**Exercise: screening crystals that contain magnesium for a target effective electron mass**

The task is to find, among 10 crystals that contain magnesium, a crystal with an effective electron mass of 0.11 mₑ, within 0.01 mₑ. The effective electron mass is computed for one candidate after another, using PBEsol in GPAW 26.7.0. Before these calculations, all structures had been relaxed with PBE.

Earlier calculations provide one number per candidate, the band gap. The table shows them.

\begin{tabular}{lrr}
\hline
candidate & structure & band gap (eV) \\
\hline
RbKMg4As2S2 & C222 & 0.9 \\
Mg2ZnCdTe4 & P1 & 1.2 \\
MgZnSi2O6 & R3 & 4.2 \\
MgCd3Te2Se2 & P3m1 & 0.3 \\
MgSiO3 & C2/c & 4.5 \\
MgZnCd2Te4 & I-4 & 1.0 \\
MgZn2HgTe4 & P-4m2 & 0.6 \\
MgBeSe2 & P6\_3mc & 2.5 \\
MgZn3Te2S2 & P3m1 & 0.4 \\
MgZn2CdTe4 & P3m1 & 0.9 \\
\hline
\end{tabular}

Among crystals that contain magnesium, a larger band gap mostly goes with a larger effective electron mass. This is known from earlier results. It helps us choose the next candidate.

1. We start with MgSiO3. The calculation gives 0.42 mₑ.
2. The last result lies above the target. We pick MgZn2HgTe4, since its band gap of 0.6 eV is smaller. Its result is 0.06 mₑ.
3. We draw a straight line through the last two results. It reaches the target near a band gap of 1.1 eV. The closest candidate left is Mg2ZnCdTe4 (1.2 eV), which gives 0.11 mₑ.

That is close enough to 0.11 mₑ. This crystal is our answer.